# Screening crystals of four elements for a target effective electron mass

Which of 10 crystals of four elements has an effective electron mass of 0.385 mₑ, within 0.040 mₑ? The candidates were calculated one at a time with r2SCAN in the unnamed code to answer this.

The following table gathers the band gap of the candidates, taken from earlier calculations.

| candidate | band gap (eV) |
|---|---|
| Sc4Ga3InN8 (P2/m) | 1.22 |
| K2ZnCdP2 (P-6m2) | 0.58 |
| LaY2H6F3 (R-3m) | 2.25 |
| BaSrZr2O6 (Fm-3m) | 3.81 |
| Ca2AuBrO2 (R-3m) | 3.25 |
| TiZnCu2S4 (I-42m) | 0.77 |
| SrHfAl2O6 (Imm2) | 4.61 |
| Ba2SrHf3O9 (P4/mmm) | 4.23 |
| AgGeBO4 (I-4) | 2.27 |
| GaIn4AsP4 (R3m) | 0.50 |

For crystals of four elements, previous results indicate that the effective electron mass is mostly larger when the band gap is larger, and the search made use of this. GaIn4AsP4 is taken first, and its effective electron mass comes to 0.075 mₑ. Since the result lies below the target, the next candidate has a larger band gap. It is AgGeBO4, at 2.27 eV, and it gives 0.403 mₑ. This is the crystal that was sought, and the search ends here.